### Finding the strain along [001] under uniaxial stress at which Ta2WMo2 (Fmmm) reaches a target density

At which strain along [001] under uniaxial stress does the density of Ta2WMo2 (Fmmm) reach 15.029 g/cm³, within 0.006 g/cm³? Calculations with PET-OMAD-S in UPET 0.3.1 answer this. Calculations can be done at -1.6, -0.8, 0, +0.8 and +1.6 % and at no other setting.

The first run, at 0 %, gives 15.098 g/cm³. It is known that stretching a crystal usually lowers its density. With the current value too high, the search continues at +0.8 %, which yields 15.065 g/cm³. A linear estimate from the last two runs puts the target at about +1.67 %. The nearest available setting, +1.6 %, gives 15.031 g/cm³. The result lies close enough to 15.029 g/cm³, so the search stops after three runs.